For ZrVW (Imma) we ask which biaxial strain in the (001) plane gives a density of 10.312 g/cm³ within 0.008 g/cm³. The answer comes from a series of PBE calculations carried out in GPAW. We can only run the calculation at the following settings: -1.5, -1, -0.5 and 0 %.

Our first calculation is at 0 %. It gives 10.251 g/cm³. The value so far is too low. Since stretching a crystal usually lowers its density, the next run uses -1 %, which gives 10.327 g/cm³. The target is bracketed by -1 % and 0 %. A run at -0.5 %, between the two, gives 10.289 g/cm³. Between -1 % and -0.5 % there is no further setting to try, and neither of them comes within the tolerance of the target, even though 10.312 g/cm³ lies between their results. The closer one is -1 %, giving 10.327 g/cm³. Drawing a straight line between the two results, the target is reached at about -0.80 %.